# Searching crystals that contain antimony for a given band gap

Task: among 15 crystals that contain antimony, find one with a band gap of 0.40 eV, within 0.08 eV. The band gap is calculated one candidate at a time with PBE+D3(BJ) in GPAW 26.7.0. These calculations used structures already relaxed with PBE.

Already at hand is the mean atomic mass of every candidate:

```
candidate      structure  mean atomic mass (u)
GaSb2AsP2             Cm                 75.02
AlSbO4            P3_121                 35.46
LiZnSb            P6_3mc                 64.69
Sn4BiSb3O14         R-3m                 57.87
Al3SbAs2            Imm2                 58.76
AlIn2SbAs2         I-4m2                 88.04
K2BiSbO6              R3                 50.49
Ga2Tl2SbAsP2        Pmm2                100.85
GaInSb2              R3m                107.02
BaCdSbF           P4/nmm                 97.62
GaIn2Sb3            P3m1                110.77
AlGa2InSb4            P1                 96.04
In3Sb2P            I-4m2                103.16
AlGa3Sb2P2    I2_12_12_1                 67.70
AlGa5Sb6              Cm                 92.18
```

In earlier results on crystals that contain antimony, mean atomic masses and band gaps mostly move in opposite directions: a higher mean atomic mass, a smaller band gap. That guides the choice.

Starting with AlSbO4 gives 2.68 eV.

Above target, so BaCdSbF is chosen for its higher mean atomic mass of 97.62 u. It yields 0.37 eV.

With this result, the crystal sought is identified.